Search over pressure for a chosen lattice parameter a in Mo (bcc)

Search over the pressure for Mo (bcc), target lattice parameter a 3.1279 Å, tolerance 0.0020 Å. Method CHGNet 0.3.0, program the chgnet package. Settings that can be run are limited to 0, 3, 6, 9 and 12 GPa.

Run 1, at 0 GPa, gives 3.1688 Å.

Value too high at this point. Because pressure usually shortens the lattice parameters, the correction points toward 6 GPa. Run at 6 GPa: 3.1470 Å.

A straight line through the last two runs reaches the target at about 11.3 GPa. Nearest available setting 12 GPa: 3.1278 Å.

That meets the target 3.1279 Å within tolerance. Search stopped after three runs.